### A search of crystals that contain gallium for a given effective hole mass

Which of 10 crystals that contain gallium has an effective hole mass of 0.36 mₑ, within 0.01 mₑ? The effective hole mass is calculated for one candidate at a time with LDA in SIESTA 5.4.2.

Earlier calculations give the band gap for every candidate, as the following table shows.

```
candidate     structure  band gap (eV)
AlGa2N3            Imm2           2.79
Ga2In3As2P3        Imm2           0.50
GaSe                R3m           0.71
GaS                R-3m           1.47
Ga4AsP3            Amm2           1.29
Ga2Cu2TeS3           C2           0.79
Al2Ga2InP5           Cm           1.40
Ga2In3P5          I-4m2           0.97
Al3Ga2AsP4          R3m           1.27
AlGa4Sb2As2P         Cm           0.51
```

Earlier results for crystals that contain gallium show that those with a larger band gap mostly have a larger effective hole mass. This guides the choice of the next candidate. We start with AlGa4Sb2As2P. Its effective hole mass comes out as 0.10 mₑ. The value is too low. We move to a larger band gap and take Al2Ga2InP5 (1.40 eV), which gives 0.27 mₑ. Since the value is too low, the next crystal should have a larger band gap. The choice is GaS, at 1.47 eV, and it yields 0.36 mₑ. This value satisfies the tolerance, and the search among the crystals stops with this one.